Target: a lattice parameter a of 4.62 Å for CuAuPd2Sn2 (P-3m1), within 0.01 Å. Parameter: pressure. Method: PBE in the unnamed plane-wave code. Calculations are available only at the following settings: 0, 2.5, 5, 7.5 and 10 GPa.

At 0 GPa, the calculated value is 4.68 Å. So far the value is too high. It is known that pressure usually shortens the lattice parameters. The next setting is therefore 5 GPa, which gives 4.62 Å. Result: 5 GPa, with 4.62 Å. The target of 4.62 Å is met after two runs.